The task is to bring the strain normal to the plane of ZnCo6GeC2 (P4/mmm) to 0.51 %, within 0.10 %, by changing the biaxial strain in the (001) plane. Each run is an LDA calculation in the unnamed plane-wave code. The available settings are -1.6, -0.8, +0.8 and +1.6 %. Runs at any other setting are not possible.

At +1.6 %, the first run gives -1.00 %. With the value too low, and knowing that a crystal that is stretched in a plane usually gets thinner across it, we choose -0.8 %. This run gives 0.57 %.

That is close enough. -0.8 % gives 0.57 %, which matches the target of 0.51 %. An interpolation between the runs puts exactly 0.51 % at about -0.708 %.